### Biaxial strain in the (001) plane required for a given density of SiGe2Sn (Cm)

The target is a density of 4.67 g/cm³ ± 0.01 g/cm³ for SiGe2Sn (Cm). The biaxial strain in the (001) plane is varied, and each setting is evaluated with PBE in GPAW. Only the settings -1, 0, +1 and +2 % can be used for the runs.

Starting at +2 % gave 4.61 g/cm³. Because stretching a crystal usually lowers its density, a result that is too low indicates on which side the next setting lies. 0 % was therefore run, giving 4.73 g/cm³. Joining the last two results by a straight line puts the target at roughly +1.0 %. At +1 %, the nearest available setting, the result was 4.67 g/cm³. This lies within the tolerance, and the search was completed.

All runs described above are listed in the following table in the order in which they were carried out.

\begin{tabular}{lr}
\hline
strain (\%) & density (g/cm³) \\
\hline
2 & 4.61 \\
0 & 4.73 \\
1 & 4.67 \\
\hline
\end{tabular}